We're looking among 10 crystals that contain aluminium for one with a maximum zone-centre phonon frequency without LO shift of 642.04 cm⁻¹, to within 10.00 cm⁻¹. We work through them one by one, using PBE in the unnamed plane-wave code.

From earlier calculations we already know the bulk modulus for every candidate. The table lists them.

```
candidate    structure  bulk modulus (GPa)
Al2GaN3           P3m1              186.70
AlGaInN3            Cm              157.02
Al2GaAsN2         Imm2              124.48
Y2ScAlN4          R-3m              179.68
SrAl2GaSi        P-3m1               51.31
ScAl2In3N6        P31m              145.37
Al2AsP              C2               74.70
Al2GaSb2As        Imm2               52.08
AlInCdO4           R3m              146.80
Al5NiPt2Ru2       P4mm              185.88
```

So to pick the next candidate, we lean on what earlier results show for crystals that contain aluminium: those with a higher bulk modulus mostly have a higher maximum zone-centre phonon frequency without LO shift.

We begin with AlGaInN3 and get a maximum zone-centre phonon frequency without LO shift of 713.83 cm⁻¹. The value being too high, the search turns to Al2GaAsN2, which has a lower bulk modulus (124.48 GPa). Its calculated value is 639.31 cm⁻¹. That matches the target of 642.04 cm⁻¹ within the tolerance, so this crystal is the one we wanted.